# Searching crystals that contain titanium for a wanted formation energy

Here we have 10 crystals that contain titanium, and we want the one whose formation energy is −1.408 eV/atom, give or take 0.060 eV/atom. The formation energy of each candidate gets calculated with PET-MAD-S 1.6 in UPET 0.3.1, one after the other.

We can write down the mean nearest-neighbour distance for each candidate, since earlier calculations already give it:

```
candidate,mean nearest-neighbour distance (Å)
HfTi3N2 (Amm2),2.10
ZrTi7Si8 (Pmmm),2.62
HfTiSiC (Pmc2_1),2.24
TiRu3 (Immm),2.54
HfTi3CN3 (R3m),2.15
Ti4AlSbC2 (P-6m2),2.32
Zr2Ti2NbN5 (C2/m),2.15
Ti2Nb2CN3 (I4/mmm),2.16
Ti3Ga4Mo3 (Amm2),2.52
Ti4NbN5 (I4/m),2.10
```

So for crystals that contain titanium, earlier results say the mean nearest-neighbour distance and the formation energy mostly rise together. A larger mean nearest-neighbour distance tends to mean a higher formation energy, and we pick on that basis. First up is TiRu3, at −0.192 eV/atom. That is too high, so a crystal with a smaller mean nearest-neighbour distance comes next: Ti2Nb2CN3, with a mean nearest-neighbour distance of 2.16 Å. It gives −1.423 eV/atom. This is the crystal that meets −1.408 eV/atom, and we stop.